# Selection of a candidate from crystals that contain aluminium on the basis of effective hole mass

We sought, among 13 crystals that contain aluminium, a crystal with an effective hole mass of 0.412 mₑ, within 0.050 mₑ. The effective hole mass was calculated for one candidate at a time with PBEsol in GPAW 26.7.0.

Each candidate's band gap is already known from earlier calculations, and the values are tabulated as follows.

```json
[
  {"candidate": "Sc2Al2GaSb5", "structure": "Cm", "band gap (eV)": 0.7},
  {"candidate": "Al8As7P", "structure": "Pmm2", "band gap (eV)": 1.3},
  {"candidate": "Al2BiSb", "structure": "R3m", "band gap (eV)": 0.5},
  {"candidate": "Rb2K2AlGa3H16", "structure": "Fmmm", "band gap (eV)": 0.3},
  {"candidate": "AlIn2As3", "structure": "Cm", "band gap (eV)": 0.3},
  {"candidate": "Al8As7P", "structure": "P3m1", "band gap (eV)": 1.6},
  {"candidate": "LaLuAl2O6", "structure": "P-3m1", "band gap (eV)": 3.2},
  {"candidate": "ScAlBi2O6", "structure": "P-6m2", "band gap (eV)": 1.1},
  {"candidate": "Al4Sb2AsP", "structure": "I-4", "band gap (eV)": 1.1},
  {"candidate": "ScAl2Ga3As6", "structure": "P31m", "band gap (eV)": 0.8},
  {"candidate": "AlGa4As5", "structure": "Imm2", "band gap (eV)": 0.7},
  {"candidate": "AlB2As3", "structure": "Imm2", "band gap (eV)": 0.3},
  {"candidate": "Al2InP2N", "structure": "I-4m2", "band gap (eV)": 0.3}
]
```

The choice of the next candidate draws on earlier results for crystals that contain aluminium, in which a larger band gap was mostly accompanied by a larger effective hole mass. The calculation for Al2InP2N, the first candidate, gives 0.187 mₑ. As the result falls short of the target, we turned to Sc2Al2GaSb5, whose band gap is larger (0.7 eV). The calculated value is 0.379 mₑ. The search thus ends with this crystal, whose value agrees with the target of 0.412 mₑ within the tolerance.